I looked for the strain along [0001] under uniaxial stress at which Cu5AuSn6 (P-3m1) has a density of 8.92 g/cm³, allowing 0.01 g/cm³ either way, using PBEsol in GPAW. Please keep in mind that the runs are restricted to -1.5, -0.75, 0, +0.75 and +1.5 %.

At -0.75 %, the first calculation gave 8.98 g/cm³. It is known that stretching a crystal usually lowers its density. As the value was too high, the next run used +0.75 %, and the result was 8.91 g/cm³. With this result the target is met within the tolerance, after two runs. Interpolating between the runs, exactly 8.92 g/cm³ would be reached at about +0.536 %.